Problem: at which pressure does the change in volume per atom of CoCuAgSn (F-43m) reach −3.99 %, within 0.20 %? We answer this with calculations using SevenNet-0 in SevenNet 0.13.0. Runs are possible only at the settings 2.5, 5, 7.5 and 10 GPa.

At 7.5 GPa, the calculation gives −5.54 %.

The value falls short of the target. We do not yet know the direction of change, so a second run is made at 10 GPa. The result is −7.01 %.

The linear estimate is 4.9 GPa. Of the available settings, 5 GPa is nearest. It yields −3.91 %.

This is within the tolerance. The search ends here.